Picking a crystal by maximum zone-centre phonon frequency without LO shift from among crystals of space group I-42m

Let's find a crystal among 11 crystals of space group I-42m whose maximum zone-centre phonon frequency without LO shift is 291.8 cm⁻¹, within 20.0 cm⁻¹. We run the unnamed code with r2SCAN on one candidate at a time. Here is the mean nearest-neighbour distance for each candidate, known from earlier calculations:

\begin{tabular}{lr}
\hline
candidate & mean nearest-neighbour distance (Å) \\
\hline
Cu2HgSnTe4 & 2.643 \\
LuYAl2O6 & 1.955 \\
ZnGa2GeN4 & 1.906 \\
MgCd3S4 & 2.486 \\
Cu2HgPbTe4 & 2.658 \\
Cu2HgSnSe4 & 2.473 \\
HfZnCu2Se4 & 2.443 \\
MgAg2SnSe4 & 2.587 \\
K3NbO8 & 1.831 \\
Be2InCuS4 & 2.206 \\
Cu2HgGeTe4 & 2.613 \\
\hline
\end{tabular}

Earlier results give a useful rule for crystals of space group I-42m: where the mean nearest-neighbour distance is larger, the maximum zone-centre phonon frequency without LO shift is mostly lower. We let this guide the choice. Starting with MgCd3S4, the maximum zone-centre phonon frequency without LO shift is 340.1 cm⁻¹. The result exceeds the target, so a larger mean nearest-neighbour distance is needed. MgAg2SnSe4 has 2.587 Å and gives 280.0 cm⁻¹. This result is close enough to 291.8 cm⁻¹, which makes it the crystal we were after.